# Which of the films that contain sulfur has the wanted ionisation energy

There are 12 films that contain sulfur to choose from. We want one whose ionisation energy is 5.18 eV, to within 0.06 eV. The ionisation energy is calculated for each candidate in turn, with GPAW at the PBE level. All calculations start from structures relaxed with PBEsol.

The table below shows the band gap for each candidate. These values come from earlier calculations.

```
candidate,crystal structure,film,band gap (eV)
PbSnS2(10-10),R-3m,7.1 Å,0.736
PtSnS4(110),Imma,7.6 Å,0.517
GaInTeS(100),Pmn2_1,8.2 Å,0.500
CdHgSeS(11-20),R3m,8.5 Å,1.084
Zn2Cd2S3O(11-20),–,"8 Å, O at the surface",1.834
MgCd3Se2S2(010),Cm,10.5 Å,1.764
In2CS(11-20),R3m,3.8 Å,1.051
AgBiS2(11-20),R-3m,4.1 Å,2.174
Al5InSeC3S2(10-10),–,"10 Å, In at the surface",0.905
Pb2SeS(100),P4/nmm,8.6 Å,1.045
CaSO4(110),F-43m,6.0 Å,5.139
Mg2Zn2Te3S(010),Cm,4.3 Å,3.000
```

The choice is guided by earlier results for films that contain sulfur. They show that a larger band gap mostly comes with a higher ionisation energy.

Candidate 1 is PbSnS2(10-10). It gives 4.78 eV.

This is too low. So we pick a crystal with a larger band gap: CdHgSeS(11-20), at 1.084 eV. It gives 5.61 eV.

The last two results suggest, by a straight line, a band gap of about 0.904 eV. Among those left, Al5InSeC3S2(10-10) is nearest with 0.905 eV. It yields 4.43 eV.

Since the value is too low, we look for a larger band gap. In2CS(11-20) has 1.051 eV. It gives 5.16 eV.

This is the crystal the search was after. It took four runs to find it.